# A survey of crystals that contain magnesium for a chosen band gap

The question here is which of 11 crystals that contain magnesium has a band gap of 1.949 eV, within 0.200 eV, with the band gap calculated for one candidate at a time at the PBE level in GPAW. The structures had been optimised beforehand with PBEsol, a different method from that of the present calculations. Each candidate's mean atomic mass, known from the outset, is collected in the table that follows.

```
candidate,mean atomic mass (u)
BaMgBiCl (P4/nmm),101.52
MgBe2B2O6 (Pnnm),14.54
MgPbS2 (P4/mmm),73.91
MgMn6Ga6 (P6/mmm),59.41
Mg3Te2S (Immm),60.03
MgCoF4 (Cmmm),26.54
CaMgScGe2 (Cmmm),50.92
MgCo4O5 (I-4),34.00
Mg6TeSeO12 (R-3),27.22
MgTe (wurtzite),75.95
MgO (rock salt),20.15
```

Among crystals that contain magnesium, earlier results indicate that a higher mean atomic mass mostly goes together with a smaller band gap, which served as a guide in selecting the next candidate.

Calculated first, MgCoF4 has a band gap of 0.528 eV. As the result falls short of the target, the search turns to a crystal with a lower mean atomic mass, namely MgBe2B2O6 (14.54 u), and obtains 6.144 eV. On a linear estimate from the two latest results, the target corresponds to a mean atomic mass of roughly 23.50 u, so MgO (20.15 u), the closest of those left, is calculated next and yields 4.784 eV. After three runs, the search ends without a match. Both the accumulated results and the selection rule point to a mean atomic mass between 20.15 u and 26.54 u for the sought crystal, but no remaining candidate lies in this range, and the nearest result, 0.528 eV, belongs to MgCoF4.